Search for AlBP2 (Pm): at what strain along [001] under uniaxial stress is the band gap equal to 0.72 eV, within 0.01 eV? Each run is a PBE calculation in GPAW 26.7.0. Runs are available only at -1, -0.5, 0, +0.5 and +1 %.

Run 1 at 0 % gives 0.66 eV. The result is too low. One point does not give a direction. So the next run is at -1 %, giving 0.72 eV. That is close enough to 0.72 eV. Search done after two runs.